We search 12 crystals of space group R-3m for one whose maximum atomic spin moment equals 3.880 μB within 0.100 μB. Each candidate requires a calculation with PBE, carried out in VASP 6.6.1. The density of states near the Fermi level of each candidate is known from earlier calculations and is listed in the following table.

| candidate | DOS within 0.2 eV of the Fermi level (states/eV per atom) |
|---|---|
| TaNbMn2Ru4 | 0.8 |
| Ni3Pd2 | 1.7 |
| Mn2CdFe4Ge | 1.4 |
| Co2NiCu | 1.0 |
| Co3Pd3Sn2 | 1.0 |
| FeAg | 0.9 |
| ZnNi4 | 1.4 |
| Fe2PI | 1.5 |
| MnCuS2 | 0.3 |
| Al2Cu3Ru3 | 0.7 |
| GaFe3Bi | 0.6 |
| Mn2CdFe4Sn | 1.3 |

The choice is guided by earlier results for crystals of space group R-3m, which show that those with a higher density of states near the Fermi level mostly have a smaller maximum atomic spin moment.

Starting with FeAg, the maximum atomic spin moment is found to be 2.857 μB.

Since the value lies below the target, GaFe3Bi follows, with its lower density of states near the Fermi level of 0.6 states/eV per atom. It yields 2.207 μB.

For GaFe3Bi, the value moved away from the target, contrary to the rule of thumb. Evidently the density of states near the Fermi level does not decide the outcome alone, and the search goes on. Since the value lies below the target, MnCuS2 follows, with its lower density of states near the Fermi level of 0.3 states/eV per atom. It yields 3.864 μB.

The result falls within the tolerance, and the search among the crystals stops here after three runs.